Calculations with PET-OMAD-S in UPET 0.3.1 are run on one candidate at a time to find which of 12 crystals of space group Pm-3 has an elastic constant C11 of 463 GPa, within 9 GPa.

Earlier calculations give the volume per atom of each candidate, and these values are listed in the following table.

```
candidate	volume per atom (Å³)
Mo6SnPb	16.5
GaMo6Sb	15.5
Ta6AlSb	17.6
PtIrMo6	15.1
CuPtMo6	14.8
Nb6AlAs	16.8
AuIrMo6	15.3
Nb6BiSb	18.3
Nb6SnPb	18.4
TaW7	16.2
AgPtMo6	15.3
Mo6SnAs	15.5
```

Among crystals of space group Pm-3, earlier results indicate that a larger volume per atom mostly goes with a lower elastic constant C11, so the search was steered by the volume per atom of each candidate.

1. The search starts with Nb6BiSb, whose elastic constant C11 comes out at 286 GPa.
2. The result is too low. A crystal with a smaller volume per atom is chosen next, namely GaMo6Sb, with 15.5 Å³, and the calculation gives 449 GPa.
3. To bring the value up, the search turns to AuIrMo6, which has a smaller volume per atom of 15.3 Å³. Its result is 461 GPa.

That result matches the target of 463 GPa, so this crystal is the one that was sought.